**Finding the share of P replaced by Si at which Ga3InP4 (P-43m) has the distance to the site's neighbours we want**

Take Ga3InP4 (P-43m). We change its share of P replaced by Si until the distance to the site's neighbours is 2.4363 Å, within 0.0007 Å. The calculations are PBE, done in VASP 6.6.1. Nothing between the listed points is computed. The available settings are 0, 6.25, 12.5 and 25 %.

The first run is at 0 %. It gives 2.4344 Å.

At the extreme setting used first, the computed value is too low. The remaining settings lie on a single side, and 12.5 % is taken next. It gives 2.4474 Å.

Between 0 % and 12.5 % the value crosses the target. We try 6.25 % in that range and get 2.4381 Å.

The target 2.4363 Å is between two neighbouring settings, 0 % and 6.25 %. Each result is outside the tolerance. The closer of the two is 6.25 %, which gives 2.4381 Å. If we connect the two results with a straight line, it reaches the target at about 3.2 %.

Here are all the runs from above, in the order they were made.

```
share replaced (%)	mean distance to neighbours (Å)
0	2.4344
12.5	2.4474
6.25	2.4381
```